Here we search for the strain along [001] under uniaxial stress that brings the density of CsSnI3 (cubic perovskite) to 4.56 g/cm³, to within 0.01 g/cm³. Each trial is a calculation with PBEsol in GPAW. Only -1.6, -0.8, 0, +0.8 and +1.6 % are available as settings for the runs, and any answer must be chosen from among them.

A first run at +1.6 % gives us 4.44 g/cm³. Because the current value is too low, we need to push it the other way. Here a basic physical fact helps: stretching a crystal usually lowers its density. Following it, we choose 0 % and obtain 4.50 g/cm³. Using a straight line through the last two points, we estimate that the target lies at about -1.60 %. The run at -1.6 %, the nearest available setting, yields 4.56 g/cm³. This is close enough to 4.56 g/cm³ to count as a match, so no further runs are needed. In total we made three runs.